### Finding the biaxial strain in the (11-20) plane at which In2O3 (R-3c) reaches a chosen band gap

For In2O3 (R-3c), we look for the biaxial strain in the (11-20) plane that brings the band gap to 2.68 eV, allowing a tolerance of 0.01 eV. Each run is a calculation with HSE06@PBE in GPAW. The geometry of each crystal comes from an earlier relaxation with PBEsol. The calculations are limited to a fixed set of settings, namely -1, 0, +1 and +2 %, and no values in between are available.

At +2 %, the starting point, the result is 2.46 eV. The first run used a setting at one end of the available range, and its value came out too low. Only settings on one side remain, so the next run uses 0 %. It gives 2.65 eV. The step helped but fell short, so we push on to -1 %, which yields 2.70 eV. Here the search ends without a match. The settings -1 % and 0 % are neighbours, and the target of 2.68 eV falls between their results, but neither result lies within the tolerance. The closer of the two is -1 %, at 2.70 eV. A straight line between the two results would reach the target at about -0.6 %.